Finding the shear strain between [1-100] and [11-20] that gives ScAlGaN3 (P3m1) a target band gap

At which shear strain between [1-100] and [11-20] does the band gap of ScAlGaN3 (P3m1) come to 2.701 eV, within 0.020 eV? To answer this, GLLB-SC calculations are run in GPAW at several settings. The crystal structures used here were relaxed beforehand with PBE. Only the settings 0, +1.8, +3.6 and +5.4 % can be computed.

The starting point is +1.8 %, and the result there is 2.944 eV. The value so far is too high, but one run gives no direction. A second run at 0 % gives 3.023 eV.

The last step increased the distance to the target, so the next setting, +3.6 %, lies on the other side. It gives 2.835 eV. The last two results define a straight line that reaches the target at about +6.2 %. Since the closest setting available is +5.4 %, the next run uses it and gives 2.711 eV. This result is within the tolerance, so the search ends here.